The search ran over 8 films that contain nickel, looking for a maximum atomic spin moment of 2.663 μB within 0.100 μB. Candidates were calculated one after another with PBE in VASP.

Here is the density of states near the Fermi level for each candidate, as known from earlier calculations.

| candidate | crystal structure | film | DOS within 0.2 eV of the Fermi level (states/eV per atom) |
|---|---|---|---|
| Ni5Pd(100) | C2/m | 12.4 Å | 1.81 |
| CoNiPt2(110) | Pmmm | 8.7 Å | 1.26 |
| FeNiCu3(001) | – | 11 Å, Fe at the surface | 0.73 |
| Mn2NiAu(110) | P4/mmm | 8.3 Å | 0.54 |
| LiMnNi(110) | – | 8 Å, Li at the surface | 0.71 |
| Ni2Cu3(10-11) | R-3m | 4.4 Å | 0.96 |
| Ga2NiSe4(101) | I-42m | 14.8 Å | 0.48 |
| NiPt(10-10) | R-3m | 3.9 Å | 1.79 |

Among films that contain nickel, earlier results showed a higher density of states near the Fermi level mostly going with a smaller maximum atomic spin moment, and that guided which candidate we picked.

The first candidate was Mn2NiAu(110), and its maximum atomic spin moment came out as 3.933 μB.

To bring the value down, the next pick had a higher density of states near the Fermi level. It was Ni2Cu3(10-11), whose density of states near the Fermi level was 0.96 states/eV per atom, and the result was 0.533 μB.

From the last two results, a straight line gave about 0.70 states/eV per atom as the density of states near the Fermi level to aim for. Among the remaining crystals LiMnNi(110) was closest, at 0.71 states/eV per atom, and it gave 3.621 μB.

Going by a straight line through the two latest results, we wanted a density of states near the Fermi level near 0.79 states/eV per atom. That pointed to FeNiCu3(001), with 0.73 states/eV per atom, which gave 2.905 μB.

Here is how this one ended. We were aiming for 2.663 μB, and by then the results and the search rule had narrowed the density of states near the Fermi level to the range from 0.73 states/eV per atom to 0.96 states/eV per atom. None of the candidates still untried fell inside it, so the search stopped. The closest value came from FeNiCu3(001), with 2.905 μB.